Searching crystals with the rock-salt structure for a target elastic constant C44

To find which of 8 crystals with the rock-salt structure reaches an elastic constant C44 of 64 GPa within 2 GPa, the candidates are calculated one after another with the unnamed plane-wave code at the HSE06 level. The volume per atom of each candidate is known from earlier calculations and is listed in the following table.

```
candidate  volume per atom (Å³)
HgS                        20.9
BaS                        32.9
LaS                        25.1
TaAs                       17.7
CeS                        21.8
ZnS                        16.4
TaN                        10.5
YS                         20.8
```

Since earlier results for crystals with the rock-salt structure show that those with a larger volume per atom mostly have a lower elastic constant C44, the volume per atom of each candidate offered a guide to where its elastic constant C44 would lie.

1. The search starts with CeS, for which the calculation gives 28 GPa.
2. Because the last value is too low, TaN is chosen next for its smaller volume per atom of 10.5 Å³, yielding 65 GPa.

As this result meets the target within the tolerance, this crystal is the one being looked for, and the search was complete after two runs.